We determine the shear strain between [001] and [110] at which the minimum direct gap of CdS (zinc blende) reaches 1.439 eV to within 0.009 eV, using SCAN+rVV10 calculations in VASP 6.6.1. No settings other than 0, +2.25, +4.5 and +6.75 % were included in the calculations.

An initial run at 0 % yields 1.458 eV. The starting setting lay at the end of the available range and produced a value that was too high. Only settings on one side are thus admissible, and +2.25 %, tested next, gives 1.412 eV. The search terminates without success. The settings 0 % and +2.25 %, which are neighbours in the available range, bracket 1.439 eV without either meeting the tolerance. Of these, 0 % comes closest, with 1.458 eV, and linear interpolation suggests approximately +0.9 %.